We want the pressure at which YOs2ReSi2 (Cmmm) has a lattice parameter b of 9.2320 Å. A tolerance of 0.0040 Å is allowed. The runs use PBE in GPAW. The available settings are 0, 1.5, 3, 4.5 and 6 GPa. No other values can be run.

We start at 3 GPa. The result is 9.2094 Å.

The value so far is too low. Since pressure usually shortens the lattice parameters, the next setting is 0 GPa. It gives 9.2544 Å.

Draw a straight line through the last two points. It hits the target near 1.5 GPa. The next run is at 1.5 GPa and gives 9.2312 Å.

The result lies within the tolerance, so the search is over.